## Search for a wanted formation energy among crystals of three elements

We look for a crystal with a formation energy of −0.7695 eV/atom, within 0.0800 eV/atom, among 8 crystals of three elements. Candidates are calculated one at a time with PBEsol, using VASP 6.6.1.

For each candidate, the mean atomic mass is already known and is given in the following table.

<table>
<tr><th>candidate</th><th>structure</th><th>mean atomic mass (u)</th></tr>
<tr><td>In3SbAs2</td><td>Cmc2_1</td><td>103</td></tr>
<tr><td>Sc3Rh2Ru</td><td>P-3m1</td><td>74</td></tr>
<tr><td>HfCu2Se3</td><td>C2/m</td><td>90</td></tr>
<tr><td>Hg5Te4Se</td><td>Imm2</td><td>159</td></tr>
<tr><td>Li2AgI3</td><td>Cmc2_1</td><td>84</td></tr>
<tr><td>ZrRuO4</td><td>I4_1md</td><td>43</td></tr>
<tr><td>Zr2CO</td><td>R-3m</td><td>53</td></tr>
<tr><td>K2CrF6</td><td>Fm-3m</td><td>27</td></tr>
</table>

Among crystals of three elements, a higher mean atomic mass has mostly gone together with a higher formation energy in earlier results, and the search uses this to choose the next candidate.

Starting with Zr2CO, the calculated formation energy is −1.9203 eV/atom.

The result is below the target. We therefore move to a crystal with a higher mean atomic mass, namely In3SbAs2 (103 u), which gives −0.1406 eV/atom.

A linear estimate puts the target at a mean atomic mass of about 85 u. Of the remaining crystals, Li2AgI3 comes closest with 84 u, and its calculation gives −1.0288 eV/atom.

From the last two results, a straight line reaches the target at a mean atomic mass of roughly 90 u. The remaining candidate closest to this is HfCu2Se3, at 90 u, and it gives −0.7392 eV/atom.

This crystal meets the requirement, and the search ends here.